Our goal here: a lattice parameter a of 6.310 Å for InAuPd2 (Heusler), within 0.005 Å, by choosing the right pressure. All runs are done with LDA in GPAW. The settings we are able to run are 0, 2.5, 5 and 10 GPa, and no others.

Our starting point is 0 GPa, with a result of 6.341 Å.

It helps to remember that pressure usually shortens the lattice parameters. Our value is too high, so 5 GPa is the next setting on the right side, and it gives 6.287 Å.

Fitting a straight line to the last two points gives about 2.9 GPa. The closest setting we can use is 2.5 GPa, with a result of 6.313 Å.

This is within the tolerance of the target, so the search stops here.